Which strain along [001] under uniaxial stress gives Ba2HfPbO6 (P4/mmm) the uniaxial stress we want?

At which strain along [001] under uniaxial stress does the uniaxial stress of Ba2HfPbO6 (P4/mmm) reach -6.64 GPa, within 0.60 GPa? I answer this with r2SCAN calculations in the unnamed plane-wave code. Runs are available at -2.4, -1.2, +1.2 and +2.4 % and at no other setting.

Starting at -1.2 %, I obtain -3.09 GPa.

With the value too high, I look at what we know: more stretching needs more tensile stress. This points me to -2.4 %, and that run gives -6.55 GPa. That is close enough to -6.64 GPa, and the search ends.